For Sc5InN6 (P2/m), we need the biaxial strain in the (001) plane at which its mean nearest-neighbour distance comes to 2.2315 Å within 0.0010 Å. We find it with PBEsol runs in Quantum ESPRESSO. Only the settings 0, +0.8, +1.6 and +2.4 % are available for runs.

A first run at +2.4 % returns 2.2492 Å.

Next comes +1.6 %, chosen because stretching a crystal usually moves its atoms apart and the value so far is too high. This run gives 2.2406 Å.

From a straight line through the two latest results, the target should lie near +0.75 %. The closest setting, +0.8 %, gives 2.2320 Å.

That is close enough to the target of 2.2315 Å, and the search stops here.